At which strain along [100] under uniaxial stress does the volume per atom of AlGaCu2Te4 (I-4) come to 28.33 Å³, within 0.02 Å³? This is answered by PBE calculations carried out in VASP 6.6.1. Results can be obtained at -1.2, 0, +1.2 and +2.4 % and at no intermediate or additional settings.

At 0 %, a value of 28.22 Å³ is obtained. It is known that stretching a crystal usually gives it more volume. With the current value too low, +2.4 % was therefore chosen next, and 28.43 Å³ was obtained. From a straight line through the last two results, the target is expected at about +1.3 %. The run at +1.2 %, the nearest possible, gives 28.32 Å³. Since the target is reached within the tolerance, the search is complete.